Among 11 crystals of space group P3m1, we look for a Debye temperature of 666 K, within 30 K. Calculations with PET-OMAD-S in UPET test the candidates one after another. Known beforehand is the mean atomic mass of each candidate:

| candidate | mean atomic mass (u) |
|---|---|
| Al2GaSb3 | 81 |
| VSi3C4 | 23 |
| GePb5C4 | 116 |
| AlAgS2 | 50 |
| B2PN | 17 |
| HfTaWC3 | 97 |
| Ga3InAsN3 | 55 |
| WMoN2 | 77 |
| MgCd3TeSe3 | 91 |
| Al2InAs2P | 58 |
| TiNbCN | 42 |

Among crystals of space group P3m1, a higher mean atomic mass mostly goes with a lower Debye temperature. Earlier results show this. We use it to pick the next candidate. For VSi3C4, the first candidate, the calculation gives 881 K. Above target, so the search turns to a higher mean atomic mass. TiNbCN has 42 u and gives 681 K. The search ends with TiNbCN. Its value of 681 K lies within the tolerance. Total: two runs.